We now ask at which pressure the maximum zone-centre phonon frequency without LO shift of Te2C (Pa-3) reaches 1035 cm⁻¹, to within 1 cm⁻¹, and we answer this with calculations using rVV10 in VASP 6.6.1. The only settings at which we can run the calculation are 0, 1.5, 3 and 6 GPa.

Starting at 0 GPa, we obtain 1052 cm⁻¹. The first run was made at one end of the range of settings, and its value came out too high. Only settings on one side of it are left to try, so we turn next to 1.5 GPa, which gives 1048 cm⁻¹.

If we draw a straight line through the last two results, it meets the target at roughly 6.4 GPa. We therefore run at 6 GPa, the closest setting available, and obtain 1035 cm⁻¹. Since this is within the tolerance of the target, the search ends at this point.

All of the runs described above appear in the table below, which keeps them in the order in which they were made.

```
pressure (GPa)  max. phonon at Γ, no LO shift (cm⁻¹)
0                                               1052
1.5                                             1048
6                                               1035
```